The question addressed here is what share of Al replaced by Ga gives AlAgSeO (R3m) a density of 5.97 g/cm³, within 0.05 g/cm³. It is answered by a sequence of PBE+D3(BJ) calculations in VASP. Calculations are available only at the following settings: 0, 25, 50, 75 and 100 %.

The initial setting is 75 %, and the corresponding result is 6.44 g/cm³.

The result lies above the target. To establish the direction of the trend, a second run is performed at 100 %, with the result 6.67 g/cm³.

A straight line through the last two runs reaches the target at about 24 %. The nearest available setting is 25 %, which gives 5.95 g/cm³.

This lies within the tolerance around the target of 5.97 g/cm³, and the search ends after three runs.